### The thickness of a film with (100) faces required for a given band gap of AlAgHg2S4 (I-42m)

The aim is to establish the thickness of a film with (100) faces for which the band gap of AlAgHg2S4 (I-42m) lies within 0.05 eV of 1.78 eV. To this end, runs at several settings were made with r2SCAN in the unnamed plane-wave code. It should be understood that results can be obtained solely at 5.8, 8.6, 11.5 and 14.4 Å.

At 11.5 Å, the starting point, the result is 1.58 eV. Being too low, this value calls for a second run, since the direction of change cannot be inferred from one result. At 5.8 Å the value is 2.38 eV. Since the results at 5.8 Å and 11.5 Å lie on either side of the target, a setting between them, 8.6 Å, is chosen next. The value obtained is 1.79 eV. This value lies within the tolerance, so no further runs are needed.

The following table gives all runs in the order in which they were made.

```
thickness (Å)  band gap (eV)
11.5                    1.58
5.8                     2.38
8.6                     1.79
```